**Finding the biaxial strain in the (0001) plane that gives MoSeS (R3m) a chosen band gap**

The question here is which biaxial strain in the (0001) plane gives MoSeS (R3m) a band gap of 0.812 eV, to within 0.007 eV. Calculations with rev-vdW-DF2, run in Quantum ESPRESSO, are used to answer it. Calculations are available only at the following settings: -1.5, -0.75, 0, +0.75 and +1.5 %.

The first run, at 0 %, gives 0.785 eV. A second run at +0.75 % is needed, as the value is too low and one point alone cannot show which way to go. It yields 0.759 eV. From the last two results a linear estimate of −0.78 % follows. The nearest available setting to this is −0.75 %, which gives 0.815 eV. The result lies close enough to the target of 0.812 eV, and the search stops after three runs.

To close the protocol, the runs are listed below in the same order in which they were made.

| strain (%) | band gap (eV) |
|---|---|
| 0 | 0.785 |
| 0.75 | 0.759 |
| −0.75 | 0.815 |